# Finding a crystal with a given Debye temperature among crystals that contain titanium

Here is the question. Which of these 14 crystals that contain titanium has a Debye temperature of 804.84 K, within 20.00 K? We calculate the Debye temperature one candidate at a time, with PBEsol in Quantum ESPRESSO 7.5.

We do know the mean atomic mass of every candidate. The table lists it:

\begin{tabular}{lr}
\hline
candidate & mean atomic mass (u) \\
\hline
TiO2 (C2/m) & 26.6 \\
TiPt3 (Cu3Au type) & 158.3 \\
TiWC2 (P4/mmm) & 63.9 \\
TiNbMo2 (Heusler) & 83.2 \\
Ti2VB6 (R-3m) & 23.5 \\
ZrHfTi2N4 (P4mm) & 52.7 \\
TiPdSi (Pnma) & 60.8 \\
TiNbN2 (P-6m2) & 42.2 \\
ScTiN2 (P4/mmm) & 30.2 \\
HfTi3C4 (P4/mmm) & 46.3 \\
TiSiO4 (Pmmm) & 23.3 \\
TiTc (CsCl type) & 72.4 \\
Ti2RuMo (P4/mmm) & 73.2 \\
HfTi2B6 (R-3m) & 37.7 \\
\hline
\end{tabular}

Earlier results for crystals that contain titanium show a trend. Those with a higher mean atomic mass mostly have a lower Debye temperature. We use this to guide the choice. First up is TiNbMo2, which gives 312.55 K. That is too low. So we want a crystal whose mean atomic mass is lower. We take TiSiO4, with a mean atomic mass of 23.3 u. It gives 903.27 K. Fit a line through the two latest results. It suggests a mean atomic mass of roughly 33.3 u. Among the rest, ScTiN2 is closest with 30.2 u. That gives 947.73 K. The rule of thumb fails for ScTiN2. Its result is further from the target. The mean atomic mass is only part of the picture. With the value too high, ZrHfTi2N4 is tried next for its higher mean atomic mass of 52.7 u. Result: 684.74 K. Use the last two results for a linear estimate. It gives a mean atomic mass near 42.4 u. The best match left is TiNbN2, at 42.2 u, which gives 795.45 K. This meets 804.84 K within the tolerance. So the search has found its crystal.